The question here is which biaxial strain in the (010) plane brings the minimum direct gap of AlGaIn2N4 (Pm) to 0.69 eV, within 0.02 eV. We answer it with WC calculations in SIESTA. These calculations start from structures that had already been relaxed with another method, PBE. Only 0, +1, +2 and +3 % are available as settings for the runs.

A first calculation at 0 % yields 0.83 eV.
The opening run sat at one end of the range of settings, and its value was too high. With only one direction left to explore, we move to +2 %, which produces 0.54 eV.
The last two runs, joined by a straight line, reach the target at roughly +1.0 %. So the next run is at +1 %, the nearest setting available, giving 0.69 eV.
That is close enough, and the search ends.